A crystal with the chosen band gap among crystals that contain carbon

This entry searches 13 crystals that contain carbon for one with a band gap of 1.12 eV, allowing 0.06 eV. I calculate candidates in turn with LDA, using ABINIT. All structures had first been relaxed using PBE. Here is the mean atomic mass of each candidate, known beforehand.

| candidate | structure | mean atomic mass (u) |
|---|---|---|
| ZrHfNbCN2 | P4/mmm | 67 |
| NbGaC2 | R3m | 47 |
| TiMoCN | P3m1 | 42 |
| SiSnC2 | P6_3mc | 43 |
| Si4SnC5 | I-4m2 | 29 |
| TaSi5C6 | P31m | 33 |
| SnC | wurtzite | 65 |
| SiC7 | P3m1 | 14 |
| VGaC2 | R3m | 36 |
| HfC | rock salt | 95 |
| Si4GeC5 | I-4m2 | 25 |
| TaNb2VC4 | R3m | 58 |
| Si5SnC6 | P31m | 28 |

For crystals that contain carbon, earlier results suggest that a higher mean atomic mass mostly goes with a smaller band gap, and the choice of candidates follows this.

I start with TaSi5C6, which gives 0.00 eV.

The result is below the target. I turn to a crystal with a lower mean atomic mass, SiC7 (14 u), which gives 1.25 eV.

The last two results, on a straight line, call for a mean atomic mass near 16 u. Si4GeC5 comes closest with 25 u and gives 1.37 eV.

Si4GeC5 does not follow the rule of thumb: its result moved away from the target. So mean atomic mass is not the whole story. The search goes on. Since the value is too high, a higher mean atomic mass is needed. Si4SnC5 has 29 u and gives 1.11 eV.

With this, the crystal that meets the target of 1.12 eV is found, and the search ends.